## Search over biaxial strain in the (001) plane for a target volume per atom in MgCo2Sn2S2 (C2/m)

The task is to find the biaxial strain in the (001) plane at which the volume per atom of MgCo2Sn2S2 (C2/m) reaches 16.889 Å³, within 0.040 Å³, using PBE calculations in VASP 6.6.1. Only the settings -4.5, -3, -1.5 and 0 % were available for the runs.

The first run, at 0 %, gives 17.696 Å³. With the value too high, the choice of the next setting follows from the fact that stretching a crystal usually gives it more volume. It is -3 %, with a result of 17.148 Å³. From a linear estimate through the last two runs, the target lies near -4.4 %, so the next run is at -4.5 %, the closest setting available. It gives 16.901 Å³. That result lies close enough to 16.889 Å³, so no further run is needed.